The search concerns which of 11 crystals that contain tin has a band gap of 3.563 eV to within 0.100 eV. Candidates are evaluated one by one using PBE+D3(BJ) in GPAW. The table below lists the previously known mean atomic mass of each candidate.

| candidate | mean atomic mass (u) |
|---|---|
| ZrTaSnS6 (Cm) | 64.8 |
| MgSnO2 (Cm) | 43.8 |
| Sn4Te4SeS3 (P3m1) | 96.7 |
| SnS2 (P4_2/nmc) | 60.9 |
| SnF4 (P2/c) | 38.9 |
| Pt3SnS8 (P-3m1) | 80.0 |
| Mo3SnSe2S6 (P3m1) | 63.1 |
| ZrSnO4 (P-3m1) | 45.7 |
| TiSnTeS3 (P3m1) | 65.1 |
| MgSn3O4 (Pmm2) | 55.6 |
| ZnSnN2 (P3m1) | 53.0 |

For crystals that contain tin, it is known from earlier results that the band gap is mostly smaller where the mean atomic mass is higher. This relation is applied when candidates are chosen. For Mo3SnSe2S6, chosen as the starting candidate, the band gap is found to be 0.163 eV. A lower mean atomic mass is sought next because the value is too low, and MgSnO2, with a mean atomic mass of 43.8 u, gives 2.408 eV. The value falls short of the target, so a candidate with a lower mean atomic mass is chosen. For SnF4 (38.9 u), 3.598 eV is obtained. The target of 3.563 eV is met by SnF4, for which 3.598 eV is obtained after three runs.